We have 13 crystals of space group R3m and want the one whose mean nearest-neighbour distance is 2.03 Å, within 0.04 Å. Each candidate gets its own PBEsol calculation in VASP, one after another. We already know the mean atomic mass of all the candidates:

| candidate | mean atomic mass (u) |
|---|---|
| Y2Sc2BN5 | 35 |
| HfTiSi | 85 |
| Cs2TeI3Br3 | 113 |
| ZnRuAs2 | 79 |
| VSiC2 | 26 |
| Rb2SI3Br3 | 91 |
| AlB4As2P3 | 31 |
| Ti2O3 | 29 |
| Ga4InSb4P | 91 |
| Ge5Sn2C | 77 |
| NiCu4AgSn2 | 82 |
| Li4In2CoCu | 47 |
| Zn4CdSe5 | 77 |

So, going by earlier results for crystals of space group R3m, a higher mean atomic mass mostly means a larger mean nearest-neighbour distance, and that is how the candidate is chosen.

Beginning with Li4In2CoCu, we get a mean nearest-neighbour distance of 2.63 Å. The result is too high, so a crystal with a lower mean atomic mass comes next: VSiC2, with a mean atomic mass of 26 u. It gives 1.90 Å. The value is too low. The next choice is therefore Y2Sc2BN5, which has a higher mean atomic mass of 35 u, and its result is 2.21 Å. The value lies above the target. A crystal with a lower mean atomic mass should help, so Ti2O3 (29 u) is next, giving 1.97 Å. Drawing a straight line through the last two points, the target should sit near a mean atomic mass of 30 u. The closest remaining candidate is AlB4As2P3, at 31 u, which gives 2.03 Å. So this is the crystal we were looking for.